For ZrCu (Cmcm), we look for the biaxial strain in the (100) plane that gives a Fermi velocity of 2.438 ×10⁵ m/s, accepting a deviation of 0.008 ×10⁵ m/s. The runs are done with GPAW at the PBEsol level. In this protocol, the allowed settings are fixed to -3, -1.5, 0, +1.5 and +3 %. Intermediate settings cannot be run.

At +3 %, the first calculation gives 2.347 ×10⁵ m/s. The first run used a setting at one end of the available range, and its result came out too low. Only settings on one side are left to try, so the next run uses +1.5 %. It gives 2.395 ×10⁵ m/s. A straight line through the last two runs reaches the target at about +0.2 %. The nearest available setting is 0 %, which gives 2.438 ×10⁵ m/s. Since this value is within the tolerance, we stop here, after three runs.